To find a density of states near the Fermi level of 0.12 states/eV per atom within 0.03 states/eV per atom among 13 crystals that contain strontium, we calculated the candidates one at a time with rev-vdW-DF2 in CP2K 2026.2.

The mean atomic mass is already known for every candidate and is listed below.

```
candidate                  mean atomic mass (u)
SrGeO3 (cubic perovskite)                  41.6
SrAg2Ge2 (I4/mmm)                          89.7
SrAg2Si2 (I4/mmm)                          71.9
SrCuP (P6_3/mmc)                           60.7
SrCu2Sb2 (P4/nmm)                          91.6
Sr2N (R-3m)                                63.1
Sr2AlPd2 (Fdd2)                            83.0
SrAg5 (P6/mmm)                            104.5
SrPd5 (P6/mmm)                            103.3
NaSrInHg (P4/nmm)                         106.5
SrFe2As2 (I4/mmm)                          69.8
SrPd2Si2 (I4/mmm)                          71.3
CsSr4 (R-3m)                               96.7
```

In earlier results for crystals that contain strontium, the ones with a higher mean atomic mass have mostly had a higher density of states near the Fermi level too. We use this to pick the next candidate.

First up is NaSrInHg. Its density of states near the Fermi level comes out at 0.62 states/eV per atom. Too high. We move to a lower mean atomic mass and try SrAg2Si2 (71.9 u), which gives 0.29 states/eV per atom. Drawing a straight line through the last two points, the target should sit near a mean atomic mass of 54.1 u. SrCuP is nearest among those left, with 60.7 u, and comes out at 0.09 states/eV per atom. This is the crystal the search was after, found after three runs.